The aim is to find, among 11 crystals that contain aluminium, one with a density of states near the Fermi level of 0.94 states/eV per atom, give or take 0.03 states/eV per atom. Candidates are calculated one by one with AM05 in Elk. Structure relaxation was done separately, with r2SCAN, ahead of the calculations reported here.

The table below gives the known mean atomic mass of each candidate.

| candidate | structure | mean atomic mass (u) |
|---|---|---|
| NbAl | Cmmm | 59.9 |
| AlNi2 | P-3m1 | 48.1 |
| VAlFe2 | Heusler | 47.4 |
| TiAl | P4/mmm | 37.4 |
| MnAlCu2 | Heusler | 52.3 |
| V2Al | I4/mmm | 43.0 |
| TaCrAlC | P-3m1 | 68.0 |
| AlAu | CsCl type | 112.0 |
| AlGaBi2 | P3m1 | 128.7 |
| MnAlNi2 | Heusler | 49.8 |
| AlAu | R-3m | 112.0 |

The choice is guided by a trend seen earlier for crystals that contain aluminium: those with a higher mean atomic mass tend to have a lower density of states near the Fermi level.

For the first candidate, VAlFe2, the calculated density of states near the Fermi level is 0.12 states/eV per atom. Since the value falls short, we turn to TiAl, with a lower mean atomic mass of 37.4 u. The result is 0.93 states/eV per atom. This is the crystal we were looking for, found after two runs.